Matching a prescribed formation energy within crystals that contain silver

Among 9 crystals that contain silver, one with a formation energy of -1.37 eV/atom within 0.06 eV/atom is sought. Candidates are calculated one after another using SCAN+rVV10 in VASP.

Earlier calculations give the mean nearest-neighbour distance of each candidate, as listed in the following table.

| candidate | structure | mean nearest-neighbour distance (Å) |
|---|---|---|
| CuAg | R-3m | 2.691 |
| MnAg3 | Cu3Au type | 2.863 |
| Ag4WMoO8 | F-43m | 1.973 |
| InAg2BSe4 | I-4 | 2.279 |
| CuAg2PS4 | I-4 | 2.205 |
| AgO | P4_2/mmc | 2.119 |
| Al5Ag | P4/mmm | 2.807 |
| InAgAuBSe4 | I-4 | 2.273 |
| YAgO2 | R-3m | 2.099 |

Among crystals that contain silver, a larger mean nearest-neighbour distance has in earlier results mostly gone together with a higher formation energy, and the selection follows this relation. Calculated first, InAg2BSe4 has a formation energy of -0.27 eV/atom. Since the result is too high, Ag4WMoO8 is chosen next for its smaller mean nearest-neighbour distance (1.973 Å). Its calculation yields -1.37 eV/atom. With its result inside the tolerance, this crystal is the one sought, and no further candidates are examined.